Which of 9 crystals of two elements has a band gap of 0.6 eV, within 0.1 eV? The band gap is calculated with MS2 in VASP, one candidate at a time. Before these calculations, each structure was relaxed with r2SCAN+D3(BJ).

The mean atomic mass of each candidate is already known:

| candidate | mean atomic mass (u) |
|---|---|
| NbSe2 (P6_3/mmc) | 84 |
| TiO2 (R3m) | 27 |
| MoO2 (R3m) | 43 |
| HfTe2 (CdI2 type) | 145 |
| HfSe2 (CdI2 type) | 112 |
| WO2 (R3m) | 72 |
| MoSe2 (P6_3/mmc) | 85 |
| GaS (P6_3mc) | 51 |
| WTe2 (Pmn2_1) | 146 |

Guide for crystals of two elements, from earlier results: a higher mean atomic mass mostly comes with a smaller band gap.

The first candidate is MoSe2. Its band gap comes out at 1.0 eV.

The result exceeds the target, so the search moves to a higher mean atomic mass: HfSe2 (112 u) yields 0.6 eV.

This crystal is the one looked for, found after two runs.